**A crystal with the wanted volume per atom among crystals of space group R-3m that contain oxygen**

Among 12 crystals of space group R-3m that contain oxygen, I looked for one with a volume per atom of 9.3 Å³, within 0.2 Å³, calculating one at a time with HISS in the unnamed code. The mean atomic mass was already known for every candidate, as listed below.

```
candidate  mean atomic mass (u)
AlFeAu2O4                  67.6
InCuO2                     52.6
VPbO2                      72.5
AlInAu2O4                  75.0
LaAgO2                     69.7
AlGaAu2O4                  69.3
CoPtO2                     71.5
GaAgO2                     52.4
NiAgO2                     49.6
VSnO2                      50.4
NiO                        37.3
CoNiO2                     37.4
```

Earlier results for crystals of space group R-3m that contain oxygen show that those with a higher mean atomic mass mostly have a larger volume per atom as well, so I used that to guide the choice.

First up was LaAgO2, with a result of 19.4 Å³. The value was above the target. Going to a lower mean atomic mass meant CoNiO2, at 37.4 u, which gave 9.4 Å³. This one fits, and the search ended after two runs.